**A worked search: ionisation energy across films that contain gallium**

The task is to find a crystal with an ionisation energy of 4.646 eV among 9 films that contain gallium. A result within 0.090 eV counts. We run PBE in VASP, one candidate at a time.

Each candidate's band gap is known from earlier calculations. The table lists them.

| candidate | crystal structure | film | band gap (eV) |
|---|---|---|---|
| TaGaC2(11-20) | R3m | 6.9 Å | 0.6 |
| Ga2O3(10-11) | R-3c | 4.2 Å | 2.2 |
| Al3Ga2Sb3As2(010) | Cm | 8.5 Å | 0.9 |
| Al2Ga2SiO8(001) | C2/m | 7.5 Å | 1.5 |
| Ga5AsP4(11-20) | R3m | 7.9 Å | 1.2 |
| Ga2BiSb(110) | I-42d | 8.9 Å | 0.3 |
| Al2Ga3Sb5(11-20) | – | 9 Å, Sb at the surface | 0.7 |
| ScAlGaN3(010) | Imm2 | 4.4 Å | 1.8 |
| GaInAs2(11-20) | R3m | 4.2 Å | 1.5 |

For films that contain gallium, past results show a trend. When the band gap is larger, the ionisation energy is mostly higher as well. We let this guide the search. The first candidate is Ga2BiSb(110). Its ionisation energy comes out at 4.276 eV. With the result below the target, the search moved to TaGaC2(11-20), whose band gap is larger at 0.6 eV, and obtained 4.223 eV. The value for TaGaC2(11-20) went the wrong way. A rule of thumb is only a tendency. Clearly the band gap is not the whole story. We keep searching. To bring the value up, the next candidate has a larger band gap: Al3Ga2Sb3As2(010) (0.9 eV). The result is 4.893 eV. A linear estimate gives a band gap of about 0.8 eV. We choose Al2Ga3Sb5(11-20), whose band gap of 0.7 eV is the closest remaining. The calculation gives 4.662 eV. This crystal is the one we were looking for.